Using PBEsol in GPAW 26.7.0, I searched 13 films that contain sulfur for an electron affinity of 4.58 eV, within 0.07 eV, one calculation at a time. The geometries were relaxed beforehand, using r2SCAN.

For each candidate, the band gap is known from earlier calculations. Here are the values.

| candidate | crystal structure | film | band gap (eV) |
|---|---|---|---|
| SnS2(001) | Fd-3m | 5.2 Å | 1.2 |
| KBiS2(10-10) | R-3m | 7.2 Å | 0.2 |
| ZrHfS4(100) | I-4m2 | 5.1 Å | 1.2 |
| GaInTeS2(010) | Imm2 | 15.0 Å | 1.8 |
| Cd3Se2S(100) | Imm2 | 6.5 Å | 1.6 |
| GeSnSeS(11-20) | R3m | 6.0 Å | 0.9 |
| MgCd5SeS5(10-10) | P31m | 12.4 Å | 1.8 |
| Cd3SeS2(010) | Imm2 | 12.6 Å | 1.2 |
| ZnHgSeS(11-20) | R3m | 4.0 Å | 2.0 |
| NaLuSeS(110) | I4_1md | 11.9 Å | 2.1 |
| ZrSeS(110) | Imma | 10.7 Å | 0.6 |
| PbSnS2(010) | Amm2 | 6.2 Å | 0.8 |
| InTlS2(100) | I4/mcm | 11.6 Å | 1.0 |

In earlier results for films that contain sulfur, a larger band gap is mostly paired with a smaller electron affinity. I used that pattern to decide which candidate to try.

The search opens with Cd3Se2S(100), whose electron affinity turns out to be 4.17 eV. That is too low, so next comes a crystal with a smaller band gap: SnS2(001), with 1.2 eV. It gives 4.52 eV. That value is what I was looking for, so the search ends with this crystal.